Here 15 crystals that contain aluminium are searched for a band gap of 1.6 eV, within 0.3 eV, with one candidate at a time calculated by PBE0@PBE in GPAW. Before these calculations, the structures were relaxed with another method, r2SCAN.

Already known for each candidate is the mean atomic mass, given in the following table.

| candidate | mean atomic mass (u) |
|---|---|
| AlAgSeS (Cc) | 61 |
| SrAl2B2O7 (R32) | 23 |
| Al2In3Sb4As (Imm2) | 96 |
| AlGa4As5 (Imm2) | 68 |
| AlNO4 (P3_121) | 17 |
| AlIn2As3 (P3m1) | 80 |
| Al2CdS4 (I-4) | 42 |
| Al2SiO5 (Pnnm) | 20 |
| Al2Se3 (Cc) | 58 |
| CsAlS2 (C2/c) | 56 |
| Al2SiO5 (C2/c) | 20 |
| GaAlP2 (P-4m2) | 40 |
| LaLuAl2O6 (P-3m1) | 46 |
| BaAl2SnO6 (I-42m) | 41 |
| Al3InP4 (Pm) | 40 |

Since earlier results for crystals that contain aluminium show a higher mean atomic mass mostly going with a smaller band gap, the candidates are chosen accordingly.

For Al3InP4, the first candidate, the result is 2.9 eV. Since the result is too high, the next candidate has a higher mean atomic mass. This is LaLuAl2O6, at 46 u, and it gives 6.0 eV. The result for LaLuAl2O6 went the wrong way, which shows that the mean atomic mass is not the only thing that counts. The search continues from here. With the result above the target, AlIn2As3 is chosen for its higher mean atomic mass of 80 u. It gives 1.5 eV. The crystal thus meets the target within the tolerance, and the search ended.